**BN (P6_3/mmc): finding the pressure that gives a wanted effective electron mass**

This entry tracks a search for the pressure that brings the effective electron mass of BN (P6_3/mmc) to 0.490 mₑ, within 0.010 mₑ, using GFN1-xTB calculations in tblite 0.8.0. Bear in mind that we can only look at 0, 1.5, 3 and 4.5 GPa, since those are the settings for which runs can be done here.

A first calculation at 0 GPa yields 0.711 mₑ.

The first run sat at one end of the available settings and its value came out too high. That leaves only the settings on one side, so the next run uses 3 GPa, which gives 0.529 mₑ.

That moved toward the target without reaching it. Going further, to 4.5 GPa, gives 0.487 mₑ.

This is within the tolerance of the target, so the search stops here after three runs.

To hit 0.490 mₑ exactly, interpolation between the runs suggests a setting of about 4.39 GPa.